At which pressure does Ag2Se (Pn-3m) attain a band gap of 1.420 eV, within a tolerance of 0.004 eV? Calculations with LDA in PySCF are used to answer this. Runs can be carried out at 0, 0.5, 1 and 1.5 GPa only.

At 0 GPa, the starting point, the calculation returns 1.391 eV.
At the extreme setting used first, the computed value is too low. The remaining settings lie on a single side, and 1 GPa is taken next. It gives 1.446 eV.
A linear estimate based on the last two results places the target near 0.53 GPa. The run is made at the closest available setting, 0.5 GPa, and yields 1.419 eV.
This result is within the tolerance, and the search ends after three runs.